Task: find which of 11 crystals of four elements had an effective hole mass of 0.34 mₑ, within 0.07 mₑ. The effective hole mass was calculated with r2SCAN in the unnamed code, one candidate at a time. The table below records the band gap of the candidates, taken from earlier calculations.

```
candidate    structure  band gap (eV)
AlGaAsP             Cm          1.798
YGa2InO6         P-3m1          2.561
Mg3ZnCd2Te6       P31m          1.852
YSc2GaN4        I4/mmm          0.900
YScV2O8            I-4          2.860
Si3Ge2SnN8          Pm          3.033
CdPbTeSe           R3m          0.358
Al2Ga3InN6          Cm          2.258
Ti4SN4O             Cm          2.097
CsKGe2I6           R3m          1.193
GaInAg2Se4      P222_1          0.607
```

For crystals of four elements, earlier results showed band gap and effective hole mass rising together: where the band gap was larger, the effective hole mass was mostly larger as well. The candidates were chosen accordingly. The first crystal calculated was YGa2InO6, with a result of 2.03 mₑ. Since the value was too high, the next candidate needed a smaller band gap. CsKGe2I6, at 1.193 eV, was run and gave 0.19 mₑ. To bring the value up toward the target, a larger band gap was tried: AlGaAsP, at 1.798 eV, which gave 0.25 mₑ. Since the value was too low, the next candidate needed a larger band gap. Mg3ZnCd2Te6, at 1.852 eV, was run and gave 0.34 mₑ. The value fell within the tolerance, so the search ended with this crystal.